Adjusting biaxial strain in the plane normal to [001] to reach a chosen shortest interatomic distance in Ir (fcc)

Here the biaxial strain in the plane normal to [001] is varied until the calculated shortest interatomic distance of Ir (fcc) lies within 0.005 Å of 2.684 Å. All runs use PBE in the unnamed code. Calculations are limited to a fixed set of settings, namely -3, -2.5, -2, -1, -0.5, 0, +0.5, +1, +1.5, +2 and +3 %.

A first calculation at 0 % yields 2.738 Å.

The latest result is too high. The next setting is taken from the side indicated by the fact that stretching a crystal usually moves its atoms apart, so the search proceeds to −2 %, where the value is 2.683 Å. With this, the target of 2.684 Å is met within the tolerance, and no further runs are needed.